The question is which of 9 films with (010) faces that contain oxygen has an electron affinity of 6.53 eV, within 0.10 eV. Candidates were calculated one after another with SCAN using VASP. The structures used had been relaxed beforehand with PBE. Values of the band gap, obtained in earlier calculations, are available for all candidates and are listed below.

| candidate | crystal structure | film | band gap (eV) |
|---|---|---|---|
| NbVO5(010) | Cm | 9.3 Å | 2.027 |
| Si2N2O(010) | Cmc2_1 | 11.1 Å | 3.469 |
| TiSnO4(010) | Cmmm | 10.1 Å | 1.928 |
| SiO2(010) | Pna2_1 | 14.2 Å | 4.148 |
| PbCO3(010) | Pnma | 7.9 Å | 3.905 |
| GeSnO4(010) | Cmmm | 6.6 Å | 1.559 |
| NaAlO2(010) | Pna2_1 | 7.1 Å | 3.472 |
| Si4SeO7(010) | – | 9 Å, Se at the surface | 1.026 |
| TiSiO4(010) | Cmmm | 15.9 Å | 1.254 |

For films with (010) faces that contain oxygen, earlier results indicate that the electron affinity is mostly smaller where the band gap is larger. This was taken into account when the candidates were chosen.

First, TiSnO4(010) was calculated, yielding an electron affinity of 5.57 eV. This result is too low, so a candidate with a smaller band gap was taken next: TiSiO4(010), with a band gap of 1.254 eV. It gave 6.64 eV. Drawing a straight line through the last two results gives a band gap of about 1.323 eV. Calculation of GeSnO4(010), the nearest remaining candidate at 1.559 eV, yielded 6.52 eV. This crystal was therefore identified as the one sought, after three runs.